Screening crystals that contain oxygen by volume per atom

Goal: among 12 crystals that contain oxygen, find one with a volume per atom of 11.5 Å³, within 0.2 Å³. Volume per atom is calculated one candidate at a time with SevenNet-0 in SevenNet. Mean atomic mass, already available, per candidate:

```json
[
  {"candidate": "SiO2", "structure": "I-42d", "mean atomic mass (u)": 20.0},
  {"candidate": "Ba2NaRuO6", "structure": "Fm-3m", "mean atomic mass (u)": 49.5},
  {"candidate": "SrTaPbBiO6", "structure": "Cm", "mean atomic mass (u)": 78.1},
  {"candidate": "BaAl2SnO6", "structure": "Imm2", "mean atomic mass (u)": 40.6},
  {"candidate": "Sr2Ca2Bi2O", "structure": "Imm2", "mean atomic mass (u)": 98.5},
  {"candidate": "Zr2AuBiO6", "structure": "P4/mmm", "mean atomic mass (u)": 68.4},
  {"candidate": "PbSO4", "structure": "Pmn2_1", "mean atomic mass (u)": 50.5},
  {"candidate": "Mg5CuO6", "structure": "Cm", "mean atomic mass (u)": 23.4},
  {"candidate": "MgZn3O4", "structure": "Pm-3m", "mean atomic mass (u)": 35.6},
  {"candidate": "In4SeSO4", "structure": "P-6m2", "mean atomic mass (u)": 63.4},
  {"candidate": "ZnCdO2", "structure": "R3m", "mean atomic mass (u)": 52.4},
  {"candidate": "ZnHgO2", "structure": "P-4m2", "mean atomic mass (u)": 74.5}
]
```

Among crystals that contain oxygen, earlier results link a higher mean atomic mass to a larger volume per atom in most cases. The search uses this to pick the next candidate.

SrTaPbBiO6 is run first and gives 17.5 Å³. Result too high. Next candidate PbSO4, mean atomic mass 50.5 u, lower than before. Result 15.7 Å³. The result is above target, so MgZn3O4, with a lower mean atomic mass of 35.6 u, is next. It gives 10.1 Å³. A straight line through the last two results puts the target at a mean atomic mass of about 39.3 u. Closest remaining: BaAl2SnO6 (40.6 u), giving 11.5 Å³. Target met. This crystal ends the search after four runs.